Which crystal has an effective electron mass of 0.117 mₑ, within 0.010 mₑ? There are 8 crystals that contain zinc to choose from. We calculate the effective electron mass for one at a time, with revPBE in FLEUR MaX-R8.1. Before these calculations, the structures had been relaxed with PBE.

Each candidate's minimum direct gap is known from earlier calculations and is shown in the table.

```
candidate,structure,minimum direct gap (eV)
Y2ZnO4,R3m,2.4
ZnS,zinc blende,2.1
BaZnNF,P4/nmm,1.6
Zn2CdHgS4,P3m1,0.8
ZnSnSeS,P3m1,1.3
Zn2TeSe,P3m1,0.5
ZnPbSeS,P3m1,1.8
CaZnO2,P-6m2,1.2
```

For crystals that contain zinc, earlier results link the two properties: a larger minimum direct gap mostly comes with a larger effective electron mass. This tells us which candidate to try. Start with ZnPbSeS. Its effective electron mass is 0.400 mₑ. The value is above the target. The next candidate should have a smaller minimum direct gap. We take Zn2TeSe, whose minimum direct gap is 0.5 eV. The result is 0.093 mₑ. The last two results define a straight line. On it, the target falls at a minimum direct gap of about 0.6 eV. Zn2CdHgS4 comes closest, with 0.8 eV, and gives 0.117 mₑ. This is the crystal sought. We found it after three runs.